Problem: at which number of layers does the minimum direct gap of GeSe (Pnma) reach 2.118 eV, within 0.010 eV? We answer this with calculations using PBE0@PBE in GPAW 26.7.0. Before these calculations, all structures had been relaxed with rev-vdW-DF2. Runs are possible only at the settings 1, 2, 3 and 4 layers.

At 3 layers, the calculation gives 2.049 eV. The value falls short of the target. We do not yet know the direction of change, so a second run is made at 4 layers. The result is 2.018 eV. The value moved away from the target. So the next run is at 2 layers, in the opposite direction. The result is 2.116 eV. The tolerance is met. The search took three runs.